The aim is an ionisation energy of 5.61 eV for Na3PSe4 (P-42_1c), within 0.01 eV, and the thickness of a film with (100) faces needed for it is determined by calculation (PBE, Quantum ESPRESSO). Runs are possible at 7.4, 11, 14.7 and 18.4 Å and at no other settings.

A first run was made at 14.7 Å, giving 5.38 eV. This value is too low, and from a single run the direction of the correction cannot be told, so a second run was made at 7.4 Å. It gave 5.61 eV. As the target is reached within the tolerance, the search is stopped. Two runs were made in all.